r2SCAN calculations in the unnamed plane-wave code are used to find the pressure at which ScP (rock salt) has an electron mean free path at 300 K of 43 nm, to within 1 nm. Only the settings 0, 4, 8 and 16 GPa are open for runs.

At 0 GPa the calculation gives 34 nm. The first run used a setting at one end of the available range, and its value came out too low. Only settings on one side remain, so the next run uses 4 GPa. It gives 36 nm. The last two points put the target near 18.0 GPa on a straight line. Run at 16 GPa, the nearest available, gives 43 nm. This is within the tolerance, so the search ends.